Calculations with MACE-MPA-0 in MACE 0.3.16 serve to find the share of Se replaced by S that brings the mean nearest-neighbour distance of PbSe (single layer) to 2.68 Å, to within 0.01 Å. Calculations are available only at 0, 37.5, 50, 87.5 and 100 %, so the answer must be chosen from these settings.

At 50 %, the starting point, the result is 2.76 Å. With the value above the target and no slope available from one run, a second run is made at 37.5 %, giving 2.78 Å. A linear estimate from the last two results puts the target at about 100 %, so the run is made at 100 %, the closest setting available, and gives 2.68 Å. The result is within the tolerance, which ends the search after three runs.